## Finding the share of P replaced by As that gives LaP (rock salt) a chosen Debye temperature

We want to find the share of P replaced by As at which LaP (rock salt) has a Debye temperature of 280.74 K, within 2.00 K. To find it, we use calculations with PBEsol, carried out in VASP 6.6.1. Calculations are available only at the following settings: 0, 25, 50, 75 and 100 %.

At 75 %, the first calculation gives 290.83 K. The result is too high, but one run says nothing about the direction. A second run at 25 % gives 313.47 K. From a straight line through the two most recent results, the target lies at about 97 %. So the next run is at 100 %, the nearest available setting. It gives 280.81 K. The search therefore ends after three runs, since the result is within the tolerance.